This search looks for the pressure that brings the mean nearest-neighbour distance of CeNiSn (P6_3/mmc) to 2.7540 Å. A deviation of up to 0.0005 Å is accepted. All runs use PBEsol in VASP 6.6.1. Only the settings 0, 0.5, 1 and 1.5 GPa were available for the runs.

Run one is at 0 GPa, with a result of 2.7632 Å. The value obtained so far is too high. Since pressure usually brings the atoms closer together, the search moves to 0.5 GPa. This run gives 2.7599 Å. Fitting a straight line to the last two runs points to about 1.39 GPa. We take 1.5 GPa as the nearest option. The result is 2.7540 Å. This is close enough to the target value of 2.7540 Å. The search therefore ends.